**Finding the biaxial strain in the (001) plane at which GdGa8Ru4 (I4/mmm) has a given net spin moment per atom**

Find the biaxial strain in the (001) plane for which the net spin moment per atom of GdGa8Ru4 (I4/mmm) equals 0.533 μB, within 0.001 μB. The calculations use PBEsol and run in VASP. The runs can be done at -1.5, 0, +1.5 and +3 %. No other settings are possible.

We start at 0 %. The result is 0.530 μB. We are too low, but one run cannot show the way. The next run is at +3 %. It gives 0.440 μB. Wrong direction. Next is −1.5 %, on the other side, which gives 0.533 μB. This meets the target of 0.533 μB within the tolerance. The search took three runs.